## Selection of a crystal by density of states near the Fermi level from films that contain molybdenum

The aim is to find which of 12 films that contain molybdenum has a density of states near the Fermi level of 0.803 states/eV per atom, within 0.020 states/eV per atom. The density of states near the Fermi level is calculated with LDA in VASP, one candidate at a time. From earlier calculations, the candidates have the following mean nearest-neighbour distances.

\begin{tabular}{lrrr}
\hline
candidate & crystal structure & film & mean nearest-neighbour distance (Å) \\
\hline
Mo3P2C(10-10) & – & 8 Å, C at the surface & 2.27 \\
AlMoSi(001) & – & 8 Å, Al at the surface & 2.57 \\
ZrMoCN(11-20) & P3m1 & 7.5 Å & 2.09 \\
TaWMo(100) & Fmm2 & 4.7 Å & 2.52 \\
TaMoC2(11-20) & P-6m2 & 8.8 Å & 2.10 \\
TaMo4(010) & Fmmm & 8.9 Å & 2.66 \\
MoSiGe(001) & – & 8 Å, Ge at the surface & 2.59 \\
WMo4(110) & I4/m & 14.8 Å & 2.64 \\
WMoN2(100) & Pnnm & 4.9 Å & 2.07 \\
AgPtMo2(001) & – & 10 Å, Ag at the surface & 2.69 \\
Li3AlMo2O6(100) & C2/m & 4.5 Å & 1.88 \\
MoO2(001) & P4\_2/mnm & 4.0 Å & 1.91 \\
\hline
\end{tabular}

In films that contain molybdenum, earlier results link a larger mean nearest-neighbour distance mostly to a higher density of states near the Fermi level. This trend guides which candidate comes next.

First, WMoN2(100) is calculated: 0.452 states/eV per atom. This is too low, so a crystal with a larger mean nearest-neighbour distance is next: TaWMo(100), at 2.52 Å. It gives 1.397 states/eV per atom. A straight line through the last two points meets the target at a mean nearest-neighbour distance of about 2.24 Å, so Mo3P2C(10-10) (2.27 Å) is next. It gives 0.632 states/eV per atom. Of the values computed in three runs, the one for Mo3P2C(10-10) (0.632 states/eV per atom) came closest. By those results and the search rule, the wanted crystal should have a mean nearest-neighbour distance between 2.27 Å and 2.52 Å. No untried candidate falls there, so the search ends without a result.